This search looks for the biaxial strain in the (001) plane that brings the in-plane stress of CdSe (zinc blende) to −0.334 GPa, to within 0.040 GPa, using PBE calculations in SIESTA 5.4.2. Calculations can be performed at -1, -0.5, +0.5 and +1 % only.

The initial run is made at −0.5 % and gives −0.172 GPa. It is known that more stretching needs more tensile stress. As the value so far is too high, −1 % is the appropriate next setting. It yields −0.355 GPa. The run at −1 %, with −0.355 GPa, meets the target of −0.334 GPa. In total the search needed two runs. Between the runs, interpolation gives about −0.943 % for exactly −0.334 GPa.